The strain along [100] under uniaxial stress at which Si2Ge (C2/m) reaches a target volume per atom

At which strain along [100] under uniaxial stress does the volume per atom of Si2Ge (C2/m) come to 21.696 Å³, within 0.040 Å³? Calculations with PBE in GPAW 26.7.0 are used to answer this. Calculations are available only at the following settings: -3, -1.5, 0, +1.5 and +3 %.

The first setting tried is 0 %, and the value there is 21.517 Å³. Because stretching a crystal usually gives it more volume, a value that is too low points the search towards +3 %, where the result is 21.893 Å³. Drawing a straight line through the last two results gives about +1.4 % for the target. The run is made at +1.5 %, the nearest available setting, and yields 21.705 Å³. The result agrees with the target of 21.696 Å³ within the tolerance, so the search stops here.